### Progress report: biaxial strain in the plane normal to [001] and the pressure of GaN (P-6m2)

I am looking for the biaxial strain in the plane normal to [001] at which the pressure of GaN (P-6m2) comes to 7.0 GPa (within 0.2 GPa), using PBE in the unnamed plane-wave code. My runs are restricted to -4.89, -3.18, -2.38, -2.08 and +0.47 %.

I started at −2.08 %, which gives 6.6 GPa. The value so far was too low. Since stretching a crystal lowers the pressure in it, I moved to −3.18 %, on the side this points to, and obtained 10.7 GPa. The runs at −3.18 % and −2.08 % lie on either side of the target. At −2.38 %, between the two, I get 7.7 GPa. I found no setting that works. The target of 7.0 GPa falls between the results for −2.38 % and −2.08 %, and there is no available setting between these two. Both results miss the tolerance. The closest is −2.08 %, at 6.6 GPa. Interpolating linearly, I estimate that the target would be reached at about −2.19 %.